# Looking among crystals of four elements for a given band gap

To find a crystal with a band gap of 1.639 eV, within 0.080 eV, among 13 crystals of four elements, we calculate the band gap of the candidates one by one, with PBEsol in VASP 6.6.1.

For each candidate the formation energy is known from earlier calculations, and the values are as follows.

\begin{tabular}{lrr}
\hline
candidate & structure & formation energy (eV/atom) \\
\hline
AlFeAs2O6 & R3m & -1.6339 \\
LaAuBiSb & Pmm2 & -0.7398 \\
Ag6MoGeS8 & Pm & -0.2404 \\
ScGaGeO & R-3m & -1.3028 \\
MgZn2SeS2 & I-4m2 & -0.9518 \\
Zn2Be3Cd2S7 & R3m & -0.7784 \\
Li2TaAsO6 & R-3 & -2.1858 \\
Co2Pd3Pt2Si & Pm & -0.1457 \\
TiAlCoCu & P4mm & -0.3734 \\
KLiMnS2 & I-4m2 & -1.0092 \\
BaSrSn2O4 & P2\_1 & -2.0844 \\
Al3InSb2As2 & Pmm2 & -0.1982 \\
AgSbSeS & R3m & -0.1850 \\
\hline
\end{tabular}

Earlier results for crystals of four elements show that those with a higher formation energy mostly have a smaller band gap, and this guides the choice.

The first candidate is AlFeAs2O6, and its band gap comes out as 0.644 eV.

The result falls short of the target. Next comes Li2TaAsO6, with a lower formation energy of -2.1858 eV/atom, and it gives 2.770 eV.

Treating the last two results as lying on a straight line, we expect the target near a formation energy of -1.8922 eV/atom. We take BaSrSn2O4, whose formation energy of -2.0844 eV/atom is closest, and get 1.596 eV.

So this is the crystal in question, and no further candidates need to be checked.